### A search over the strain along [100] under uniaxial stress for a target uniaxial stress of NaMgBO3 (C2/c)

This search targets a uniaxial stress of −0.713 GPa (within 0.100 GPa) for NaMgBO3 (C2/c) by varying the strain along [100] under uniaxial stress. All runs use CHGNet 0.3.0 in the chgnet package. For this question I was limited to -1, -0.5, +0.5 and +1 %.

I begin at −1 %, where I find −1.320 GPa. At this point my result was too low. It is known that more stretching needs more tensile stress, so the next setting I chose was +0.5 %, and it yielded 0.775 GPa. The last two runs, joined by a straight line, put the target at roughly −0.57 %. At −0.5 %, the nearest available setting, I find −0.675 GPa. This matches the target of −0.713 GPa within the tolerance, so I stopped the search after three runs.